Question: which of 11 crystals that contain antimony has a Young's modulus of 235 GPa, within 6 GPa? The Young's modulus is calculated for one candidate at a time with PBE in VASP 6.6.1.

From earlier calculations, the mean nearest-neighbour distance of each candidate is:

| candidate | structure | mean nearest-neighbour distance (Å) |
|---|---|---|
| TaAg2SbO6 | R-3 | 2.089 |
| B6Sb3As2P | P31m | 2.084 |
| Al3InSbAs3 | R3m | 2.550 |
| AlGa2SbAs2 | P3m1 | 2.520 |
| Ga2In3Sb2As3 | R3m | 2.631 |
| Al4SbP3 | Amm2 | 2.423 |
| AlGaIn2Sb4 | P-4m2 | 2.753 |
| BaMg2Sb2 | P-3m1 | 3.046 |
| Al2GaIn2Sb5 | Imm2 | 2.724 |
| Sb7As | R3m | 2.852 |
| Na2LiSbI6 | P4/m | 3.088 |

Earlier results for crystals that contain antimony show that those with a larger mean nearest-neighbour distance mostly have a lower Young's modulus. This guides the choice of candidates. Starting with TaAg2SbO6 gives a Young's modulus of 209 GPa. With the result too low, the search moves to B6Sb3As2P, whose mean nearest-neighbour distance is 2.084 Å, a smaller value. It yields 237 GPa. The crystal meets the requirement, so no further candidates are checked. Total: two runs.